Using PBE in VASP, I search for the biaxial strain in the (001) plane at which the density of Cu2SiO4 (I4_1/amd) equals 4.552 g/cm³, within 0.007 g/cm³. For this question, I am limited to 0, +0.8, +1.6 and +2.4 %.

A run at 0 % comes first, and it yields 4.502 g/cm³.

My first run used a setting at the end of the range, and its value came out too low. Only settings on one side remain, so I try +0.8 % next, which gives 4.553 g/cm³.

That meets the tolerance, and the search is complete.